# Step by step: screening crystals that contain germanium for their band gap

Using LAK in VASP, we calculate the band gap of one candidate at a time, looking among 10 crystals that contain germanium for one that gives 4.47 eV within 0.10 eV. The geometry of each crystal comes from an earlier relaxation with PBEsol, a separate method.

Here is the mean atomic mass of each candidate, known before the search begins.

| candidate | mean atomic mass (u) |
|---|---|
| Ti2Ge (Fd-3m) | 56.1 |
| InGeBiSe4 (I-4m2) | 101.8 |
| Ni2Ge (P6_3/mmc) | 63.3 |
| Si5Ge3 (R3m) | 44.8 |
| Au2GeO2 (C2/c) | 99.7 |
| Si7Ge (R3m) | 33.7 |
| CdGeAs4P2 (P-6m2) | 68.3 |
| SiGeSn2O8 (P-4m2) | 38.8 |
| AlFe3Ge (Pm-3m) | 53.4 |
| Mg2SiGeN4 (Pc) | 25.7 |

A useful pattern from earlier results: among crystals that contain germanium, a higher mean atomic mass mostly comes with a smaller band gap. We will use this as a guide.

First up is AlFe3Ge, for which we obtain 0.00 eV. We are below the target, so we go to Mg2SiGeN4, whose mean atomic mass of 25.7 u is lower. This gives 4.43 eV. This crystal matches the target closely enough, and the search is complete.